For Sn (I4_1/amd), the aim is a Fermi velocity of 14.386 ×10⁵ m/s, within 0.007 ×10⁵ m/s, by adjusting the strain along [100] under uniaxial stress. Each run is calculated with HSE06 in the unnamed code. No settings other than 0, +0.5, +1 and +1.5 % were accessible to the calculations.

The first run, at +0.5 %, gives 14.361 ×10⁵ m/s. The value falls short of the target, and the way to go is not yet known. A run at +1 % gives 14.319 ×10⁵ m/s. A straight line through the last two runs reaches the target at about +0.20 %. The nearest available setting, 0 %, gives 14.385 ×10⁵ m/s. This is close enough to the target, and three runs suffice.